At what strain along [001] under uniaxial stress does TaVWN3 (Amm2) attain a volume per atom of 10.063 Å³, to within 0.010 Å³? Calculations with r2SCAN in VASP are used to answer this. Calculations are available only at the following settings: -2.4, -1.2, 0, +1.2 and +2.4 %.

The first run, at 0 %, gives 9.913 Å³. The result up to this point is too low. Given that stretching a crystal usually gives it more volume, the setting +2.4 % is examined next. It gives 10.058 Å³. This is within the tolerance around the target, and no further runs are needed. The search required two runs in total.